# The band gap of crystals that contain lutetium and the search for a target value

Among 16 crystals that contain lutetium, one with a band gap of 7.05 eV, within 0.20 eV, is sought. Candidates are calculated one at a time with HSE06@PBE in GPAW. The crystal structures were relaxed beforehand with r2SCAN.

The table gives the mean atomic mass, already known, for every candidate.

| candidate | structure | mean atomic mass (u) |
|---|---|---|
| LuAl3O6 | R3 | 35 |
| LuAlO3 | P6_3/mmc | 50 |
| LuYSi2O7 | C2/m | 39 |
| LuYO3 | P3m1 | 62 |
| LuNbO4 | Cmmm | 55 |
| LuTaO4 | Cmmm | 70 |
| La2LuAlO6 | P-6m2 | 58 |
| LuHO2 | Pmn2_1 | 52 |
| Lu2NbAlO7 | Cm | 53 |
| La2LuAlO6 | R3 | 58 |
| LuTaO4 | I4_1/amd | 70 |
| LuAlGa2Se6 | R3 | 82 |
| La2LuInO6 | R3 | 66 |
| LuAlO3 | R3c | 50 |
| LuInO3 | R-3 | 68 |
| Ba2LuTaO6 | P4/mmm | 73 |

For crystals that contain lutetium, earlier results show that the band gap is mostly smaller when the mean atomic mass is higher, so the next candidate is chosen with that in mind.

The first calculation, for LuAlGa2Se6, gives 0.94 eV.

That lies below the target. Choosing a lower mean atomic mass leads to LuYSi2O7, at 39 u, which gives 6.63 eV.

Linear estimate from the last two results: a mean atomic mass of about 36 u. The closest remaining candidate is LuAl3O6, at 35 u, giving 7.06 eV.

Its result matches the target of 7.05 eV within the tolerance, and the search stops after three runs.